Calculations with r2SCAN+D3(BJ) in GPAW 26.7.0 are performed on one candidate at a time to find which of 12 crystals that contain lithium has a minimum direct gap of 2.14 eV, within 0.10 eV. The crystal structures had previously been relaxed with r2SCAN. For all candidates the mean atomic mass is available beforehand, as given below.

| candidate | structure | mean atomic mass (u) |
|---|---|---|
| Li6ZnS4 | P6_3mc | 21 |
| Li2S | Pn-3m | 15 |
| LiN3 | R-3m | 12 |
| LiAlS2 | I-42d | 25 |
| LiAsSe2 | C2/m | 60 |
| Li2S3 | Cmc2_1 | 22 |
| LiBiI4 | Imma | 121 |
| Li2Se | antifluorite | 31 |
| LiAsSe2 | Cc | 60 |
| LiSbS2 | C2/c | 48 |
| LiAgGeS3 | P2_1 | 47 |
| LiSbS2 | P3m1 | 48 |

Among crystals that contain lithium, a higher mean atomic mass has been found in earlier results to go mostly with a smaller minimum direct gap, and the selection was guided accordingly.

The first candidate is LiAsSe2 (C2/m), for which a minimum direct gap of 0.48 eV is obtained. To raise the result, a crystal with a lower mean atomic mass is selected: LiAlS2 (25 u). Its calculation yields 4.03 eV. A linear estimate from the two most recent results suggests a mean atomic mass of roughly 44 u. The closest candidate left is LiAgGeS3, at 47 u, which yields 2.15 eV. This crystal meets the target within the tolerance and is thus the one being looked for.